# How the pressure controls the volume per atom of Si (diamond)

We want the pressure at which Si (diamond) has a volume per atom of 19.95 Å³, give or take 0.02 Å³. To find it we run PBEsol calculations with VASP. Keep in mind, though, that runs are possible at 0, 0.5, 1 and 1.5 GPa and nowhere in between.

We start at 0 GPa, which gives 20.07 Å³.

What we have so far is too high. Physics helps here: pressure lowers the volume per atom. Following that, the next setting is 0.5 GPa, and it gives 19.96 Å³.

That is within the tolerance of the target, so the search stops here.